InBSb2 (P3m1): finding the biaxial strain in the (11-20) plane that gives a chosen mean nearest-neighbour distance

We seek the biaxial strain in the (11-20) plane at which the mean nearest-neighbour distance of InBSb2 (P3m1) comes to 2.420 Å, within 0.001 Å. Each run is a calculation with PBEsol in VASP. Calculations can be run only at the settings -1.6, -0.8, 0, +0.8 and +1.6 %.

The search starts at 0 %, where the value is 2.429 Å.

The current value is too high. Since stretching a crystal usually moves its atoms apart, the setting should move accordingly. The next run uses -0.8 %. Its value is 2.420 Å.

The tolerance is satisfied. The search therefore ends.